The question is which of 11 crystals that contain oxygen has a density of 3.258 g/cm³, within 0.200 g/cm³. I answer it by calculating the candidates one after another with RPBE+D4 in VASP 6.6.1.

The mean atomic mass of each candidate is already known and is listed below.

<table>
<tr><th>candidate</th><th>structure</th><th>mean atomic mass (u)</th></tr>
<tr><td>Al2O3</td><td>R-3</td><td>20.4</td></tr>
<tr><td>CaO</td><td>rock salt</td><td>28.0</td></tr>
<tr><td>Sr3SnO</td><td>Pm-3m</td><td>79.5</td></tr>
<tr><td>SrO</td><td>rock salt</td><td>51.8</td></tr>
<tr><td>SiO2</td><td>P4_12_12</td><td>20.0</td></tr>
<tr><td>BaZrO3</td><td>cubic perovskite</td><td>55.3</td></tr>
<tr><td>SnO2</td><td>Pa-3</td><td>50.2</td></tr>
<tr><td>BaO</td><td>rock salt</td><td>76.7</td></tr>
<tr><td>HfO2</td><td>P4_2/nmc</td><td>70.2</td></tr>
<tr><td>ZnO</td><td>wurtzite</td><td>40.7</td></tr>
<tr><td>MnO2</td><td>P-3m1</td><td>29.0</td></tr>
</table>

Earlier results for crystals that contain oxygen indicate that the density tends to be higher when the mean atomic mass is higher, so I chose candidates with this in mind.

1. The first calculation, for SiO2, gives 2.556 g/cm³.
2. Since the result is too low, I moved to CaO, whose mean atomic mass is higher at 28.0 u. The result is 3.295 g/cm³.

This crystal is the one that matches the target of 3.258 g/cm³, so the search is complete.